Calculations with r2SCAN in VASP were used to find the biaxial strain in the (001) plane at which Ta2O5 (C2/c) has a mean nearest-neighbour distance of 1.8993 Å, within 0.0004 Å. Calculations are available only at 0, +0.5, +1 and +1.5 %.

At 0 %, the first calculation gave 1.8964 Å. So far the result is too low. It is known that stretching a crystal usually moves its atoms apart. The search therefore moves to +1 %. There the value is 1.9019 Å. A straight line through the last two runs reaches the target at about +0.53 %. The nearest available setting is +0.5 %, which gave 1.8991 Å. This lies within the tolerance of the target value. No further runs are needed.